**Screening crystals that contain phosphorus by elastic constant C13**

Sought is a crystal among 14 crystals that contain phosphorus whose elastic constant C13 lies within 2 GPa of 52 GPa. Calculations use SevenNet-l3i5+D3(BJ) in SevenNet, one candidate after another. From earlier calculations, the candidates have the volumes per atom shown in the table.

| candidate | structure | volume per atom (Å³) |
|---|---|---|
| Mg2PI | R3m | 28.220 |
| Ga2InP3 | P6_3mc | 21.915 |
| Al4GaAsP4 | I-4 | 20.653 |
| AlIn3P4 | P3m1 | 24.200 |
| InBiPCl | R3m | 27.098 |
| ZnPbP2 | I-42d | 23.977 |
| Al4GaAs4P | I-4 | 22.205 |
| PBr3 | P6_3 | 33.697 |
| Mg2PBr | R3m | 25.976 |
| InBPN | R3m | 13.959 |
| Mg2PCl | R3m | 23.879 |
| Al2AsP | R3m | 21.352 |
| Al5AsP4 | R3m | 20.662 |
| GaAlP2 | P3m1 | 20.198 |

Since earlier results for crystals that contain phosphorus mostly pair a larger volume per atom with a lower elastic constant C13, this trend directs the search.

Starting with Mg2PI, the result is 18 GPa. Since the value is too low, the search moves to a smaller volume per atom. The choice is Al2AsP (21.352 Å³), which gives 52 GPa. Here the crystal meets the target of 52 GPa, and no further candidates need checking.